We want the biaxial strain in the (11-20) plane at which Cs2SnI3Br3 (R3m) has a strain normal to the plane of -1.4 %. A tolerance of 0.2 % is allowed. The runs use PET-MAD-S 1.6 in UPET. Runs are possible only at -2, -1, +1 and +2 %.

First run: -1 %. Result: 0.9 %.

So far the value is too high. Physics helps here: a crystal that is stretched in a plane usually gets thinner across it. The next run therefore uses +2 % and gives -1.3 %.

Close enough. The search stops after two runs.